Target: minimum direct gap of 1.999 eV for BaSrTi2O6 (P4mm), within 0.010 eV. Setting to vary: biaxial strain in the (001) plane. Calculations with PBEsol in PySCF. Settings are limited to -0.8, 0, +0.8 and +1.6 %. Other values cannot be run.

First run at 0 %: 2.184 eV.

Too high. One run does not show which way to go. Second run at +0.8 %: 2.100 eV.

From a straight line through the last two results: about +1.76 %. Nearest setting, +1.6 %, gives 2.002 eV.

That is within the tolerance. We stop here.